# Tuning the lattice parameter a of NiSi2 (fluorite) through the pressure

To find the pressure that gives NiSi2 (fluorite) a lattice parameter a of 5.30 Å (within 0.01 Å), I ran VASP with PBEsol at several settings. The calculations can only be done at 0, 4, 8, 12 and 16 GPa, so those are the values to pick from.

The starting point was 0 GPa, which gave 5.39 Å.

The value so far is too high. We know that pressure usually shortens the lattice parameters. So I tried 8 GPa next. It gives 5.31 Å.

This lies within the tolerance of the target. The search took two runs.